Target: lattice parameter c of 8.161 Å for SrSnO3 (I4/mcm), within 0.004 Å. Setting to vary: pressure. Calculations with rigid-ion Morse in LAMMPS. The available settings are 0, 1.5, 3 and 6 GPa. Nothing in between can be run.

First run at 6 GPa: 8.087 Å. The result is too low. From physics, pressure usually shortens the lattice parameters. So the search goes to 3 GPa. It gives 8.123 Å. A line through the last two points hits the target near -0.2 GPa. Closest option is 0 GPa. Got 8.164 Å. That is within the tolerance. We stop here.